# Looking through crystals of space group P3m1 that contain nitrogen for the right formation energy

Which of the 13 crystals of space group P3m1 that contain nitrogen has a formation energy of 0.1518 eV/atom, give or take 0.0300 eV/atom? I checked one candidate at a time with r2SCAN+D3(BJ) calculations in VASP.

From calculations done before, the volume per atom of each candidate is as follows:

| candidate | volume per atom (Å³) |
|---|---|
| InB5N6 | 10.57 |
| Al3B5N8 | 10.07 |
| ScB5N6 | 10.45 |
| Al2AsN | 14.36 |
| MgSnN2 | 13.87 |
| Ga2SbAsN2 | 17.00 |
| Sc3B5N8 | 10.02 |
| AlB5P3N3 | 9.55 |
| Ga2InAsN2 | 16.18 |
| AlIn2B3N6 | 10.82 |
| Sc2AlB3N6 | 10.60 |
| InB2PN2 | 10.13 |
| In2As3P4N3 | 28.00 |

The guide here was a trend from earlier results for crystals of space group P3m1 that contain nitrogen, in which a larger volume per atom mostly comes with a higher formation energy.

The first candidate was InB2PN2, and its formation energy came out as -0.4957 eV/atom.

Since the result was too low, I moved to a crystal with a larger volume per atom, Ga2SbAsN2 (17.00 Å³), and got 0.1494 eV/atom.

Since this is within the tolerance, this crystal is the answer, found after two runs.